# Finding the pressure that gives SrSc2PbO6 (P4/mmm) the wanted volume per atom

The target is a volume per atom of 13.6 Å³ for SrSc2PbO6 (P4/mmm), within 0.1 Å³, and the setting to be found is the pressure. All runs use PW91 in SIESTA. Only the settings 0, 3, 6 and 9 GPa can be used for the calculations.

We start at 0 GPa, which gives 14.2 Å³. With the result too high, the choice of the next setting follows from the fact that pressure lowers the volume per atom. Running 3 GPa gives 13.9 Å³. A linear estimate from the last two runs puts the target at about 6.0 GPa. We run the nearest available setting, 6 GPa, and get 13.6 Å³. That result is close enough to 13.6 Å³, and the search stops.